### Exercise: screening crystals that contain selenium for a chosen isotopically pure lattice thermal conductivity at 300 K

Among 10 crystals that contain selenium, which one has an isotopically pure lattice thermal conductivity at 300 K of 3.1 W/(m K), within 0.4 W/(m K)? I find out with PET-MAD-S 1.6+D3(BJ) calculations in UPET, one crystal at a time. Earlier calculations give the Debye temperature for each candidate, as listed here.

| candidate | structure | elastic Debye temperature (K) |
|---|---|---|
| Mg3Te2Se | I-4m2 | 214 |
| CdSe | zinc blende | 177 |
| Cd4HgTe3Se2 | R3m | 154 |
| Zn2CdHgSe4 | R3m | 202 |
| MgZnSe2 | P3m1 | 259 |
| Na8SeS3 | Pm-3m | 342 |
| Na4SeS | Pmmn | 316 |
| Na8Se3S | Pm-3m | 293 |
| MgCd4Te3Se2 | R3m | 168 |
| ZnCd4Te3Se2 | R3m | 175 |

Among crystals that contain selenium, earlier results show that a higher Debye temperature mostly comes with a higher isotopically pure lattice thermal conductivity at 300 K. So I use the Debye temperature to decide which candidate to try.

For CdSe, the first candidate, I get an isotopically pure lattice thermal conductivity at 300 K of 9.0 W/(m K). Too high. The next candidate should have a lower Debye temperature, so I pick Cd4HgTe3Se2 (154 K), which gives 1.1 W/(m K). I draw a straight line through the last two points and read off a Debye temperature of about 160 K. Among those left, MgCd4Te3Se2 (168 K) is nearest, and I get 3.2 W/(m K). This is the crystal I was looking for, so the search ends after three runs.